## Screening of crystals that contain phosphorus for a specified band gap

Using revPBE+D3(BJ) in CP2K 2026.2, we calculated the band gap for one candidate at a time in order to find which of 11 crystals that contain phosphorus reaches 1.5 eV within 0.2 eV. The geometries were taken from earlier relaxations performed with PBEsol. For each candidate the mean atomic mass is already available, and the values are listed below.

| candidate | structure | mean atomic mass (u) |
|---|---|---|
| BPO4 | P3_121 | 17.6 |
| Ga5AsP4 | R3m | 54.7 |
| Al2B3P5 | Cm | 24.1 |
| Ba8P4H2O | I4/mmm | 82.7 |
| SrPCl | I4mm | 51.3 |
| Ga6P5N | P31m | 48.9 |
| Ca3Hg3As2P | P-62m | 100.3 |
| Al3GaInP5 | Imm2 | 42.0 |
| Al2B3As3P2 | Cm | 37.3 |
| Ca3Hg3AsP2 | P-6 | 95.4 |
| BPO4 | P1 | 17.6 |

For crystals that contain phosphorus, previous calculations indicate that those with a higher mean atomic mass mostly have a smaller band gap, and the next candidate was chosen on this basis. The first candidate, BPO4 (P1), gave a band gap of 5.6 eV. Since the value was too high, SrPCl was calculated next, its mean atomic mass of 51.3 u being higher. The result was 0.0 eV. A straight line through the last two results places the target at a mean atomic mass of about 42.3 u. Of the remaining candidates, Al3GaInP5 (42.0 u) comes closest, and it gave 1.5 eV. This crystal thus satisfies the target of 1.5 eV and concludes the search.